Among 9 crystals that contain boron, we look for one whose entropy at 298 K comes to 16.2 J/(K·mol of atoms), allowing 0.4 J/(K·mol of atoms) either way. We calculate the entropy at 298 K with PBE in VASP, one crystal at a time.

Earlier calculations give us the volume per atom of every candidate. These values are collected in the following table.

<table>
<tr><th>candidate</th><th>volume per atom (Å³)</th></tr>
<tr><td>Ti2TaB6 (R-3m)</td><td>8.793</td></tr>
<tr><td>BaB6 (Pm-3m)</td><td>11.188</td></tr>
<tr><td>AlB3N4 (P-43m)</td><td>7.076</td></tr>
<tr><td>BAs (wurtzite)</td><td>13.948</td></tr>
<tr><td>BAs (zinc blende)</td><td>13.967</td></tr>
<tr><td>Ti2NbB6 (R-3m)</td><td>8.851</td></tr>
<tr><td>BN (wurtzite)</td><td>5.973</td></tr>
<tr><td>Al3BN4 (P-43m)</td><td>9.383</td></tr>
<tr><td>ZrB2 (P6/mmm)</td><td>10.289</td></tr>
</table>

Let us use what is already known about crystals that contain boron. For these crystals, earlier results show that a larger volume per atom mostly comes with a higher entropy at 298 K, and this helps us decide which candidate to try. We begin the search with BaB6. The result is 11.6 J/(K·mol of atoms). Since the value is too low, a crystal with a larger volume per atom is chosen next. This is BAs (zinc blende), with 13.967 Å³, and it gives 16.0 J/(K·mol of atoms). This lies close enough to 16.2 J/(K·mol of atoms), so the search ends with this crystal after two runs.